# Target minimum direct gap of CaO (rock salt): search over biaxial strain in the (110) plane

At which biaxial strain in the (110) plane does the minimum direct gap of CaO (rock salt) reach 7.33 eV, within 0.01 eV? Calculations with GLLB-SC in GPAW answer this. The crystal structures had been relaxed with HSE06 before these calculations. The available settings are limited to -3.6, -2.4, -1.2 and 0 %.

The first run, at 0 %, gives 7.62 eV. Run one, at the limit of the range, gave too high a value, which leaves the settings on one side. Of these, -1.2 % is next and yields 7.53 eV. A linear estimate through the last two results gives about -3.9 %. Nearest available is -3.6 %: 7.34 eV. That is close enough to the target, so the search stops here.